I wanted to find the pressure at which the effective hole mass of K3IO (Pm-3m) reaches 1.061 mₑ, within 0.007 mₑ, using PBEsol calculations in VASP. My runs are restricted to a fixed set of settings, namely 0, 2, 4 and 6 GPa.

I began with a run at 4 GPa, which gave 1.097 mₑ.

The value is above the target. To find the direction, I tried 2 GPa, which gave 1.142 mₑ.

The linear estimate from the two latest runs is 5.6 GPa. Taking the nearest setting, 6 GPa, I obtained 1.060 mₑ.

The result lies within the tolerance of the target, so no further runs are needed.